This search concerns HfO2 (P4_2/nmc) and its mean nearest-neighbour distance. The target is 2.0650 Å, with a tolerance of 0.0003 Å. The setting to vary is the share of Hf replaced by Zr, and the runs use PBE in VASP. We can run calculations at the following settings only: 0, 25, 50, 75 and 100 %.

The search starts at 75 %. The result is 2.0722 Å. The result is above the target. A single run gives no direction. So a second run follows at 25 %, and it gives 2.0642 Å. The target falls between the runs at 25 % and 75 %. A run at 50 %, which lies in between, gives 2.0649 Å. This value is close enough to 2.0650 Å. The search ends after three runs. If we interpolate between the runs, exactly 2.0650 Å corresponds to about 50.3 %.

The following table collects every run described so far. The rows follow the order of the calculations.

```
share replaced (%)	mean nearest-neighbour distance (Å)
75	2.0722
25	2.0642
50	2.0649
```